A minimum direct gap of 4.19 eV, within 0.10 eV, is sought among 9 crystals that contain zinc. The minimum direct gap of each candidate is obtained separately from an r2SCAN calculation in Quantum ESPRESSO. Before these calculations, each structure was relaxed with LDA.

The following table lists the candidates with the mean atomic mass of each, taken as known.

```
candidate          mean atomic mass (u)
MgZnO2 (R-3m)                      30.4
Mg3ZnO4 (P4/mmm)                   25.3
Mg5ZnO6 (P-3m1)                    23.6
MgZn2O3 (P3m1)                     33.8
MgZnO2 (P3m1)                      30.4
Zn5Hg3S8 (Pm)                      74.1
Ca5ZnO6 (P-3m1)                    30.1
MgZnO2 (Cmmm)                      30.4
ZnS (zinc blende)                  48.7
```

Earlier results for crystals that contain zinc show that those with a higher mean atomic mass mostly have a smaller minimum direct gap, and this guides the choice of candidates.

Starting with MgZnO2 (R-3m), the calculation gives 3.95 eV.

Since the result lies below the target, the next candidate should have a lower mean atomic mass. The crystal Ca5ZnO6, with 30.1 u, gives 4.21 eV.

With this the result falls inside the tolerance, which identifies the crystal that was looked for.